# Screening crystals of three elements by band gap

This search uses GLLB-SC in GPAW to calculate the band gap of 11 crystals of three elements, one at a time, until one comes to 5.503 eV within 0.200 eV. The geometries come from an earlier relaxation with PBEsol.

Each candidate's mean atomic mass is already available. Here they are.

| candidate | structure | mean atomic mass (u) |
|---|---|---|
| Pb2SeS | C2/m | 131 |
| GaInS3 | R32 | 56 |
| Ru3OsP8 | C2/m | 62 |
| HfSO | P2_13 | 76 |
| Si2CN4 | Aea2 | 18 |
| KNO3 | R3m | 20 |
| RbLiS | P4/nmm | 41 |
| HfTiO4 | P-4m2 | 48 |
| Cd4HgTe5 | P3m1 | 129 |
| Pb3Te2Se | P-6m2 | 159 |
| HfTiO4 | C2 | 48 |

The choice is guided by a trend seen earlier for crystals of three elements: those with a higher mean atomic mass tend to have a smaller band gap.

The search opens with Ru3OsP8, and the result is 0.842 eV. The result is below the target. Moving to a lower mean atomic mass, we try Si2CN4 (18 u), which gives 7.122 eV. By a straight line through the two latest points, the target corresponds to a mean atomic mass of about 29 u. We pick KNO3, at 20 u, and get 5.575 eV. That matches 5.503 eV closely enough, so this crystal is the one.